## Which of the crystals of space group P-3m1 has the wanted mean nearest-neighbour distance

Which of 10 crystals of space group P-3m1 has a mean nearest-neighbour distance of 1.9535 Å, within 0.0300 Å? To find out, I calculated the mean nearest-neighbour distance with MACE-MPA-0+D3(BJ) in MACE for one candidate after another.

For all candidates the mean atomic mass was known beforehand, as listed here.

```
candidate   mean atomic mass (u)
W2SeS3                        90
TaAg3Sb2O9                    59
Sn5Se2S8                      67
Ce2ZrO6                       52
Ce2TiO6                       47
Ce2HfO6                       62
KNaSeO4                       29
LaLuAl2O6                     46
Sr3SeO2                       62
LuYAl2O6                      41
```

I chose candidates using a trend from earlier results for crystals of space group P-3m1. Within this group, a higher mean atomic mass is mostly accompanied by a larger mean nearest-neighbour distance.

I calculated Ce2ZrO6 first. The result was 2.2654 Å. Too high. I picked LuYAl2O6 next, with a lower mean atomic mass of 41 u, and obtained 1.9295 Å. That matches the target of 1.9535 Å within the tolerance, which makes this crystal the one sought. The search took two runs.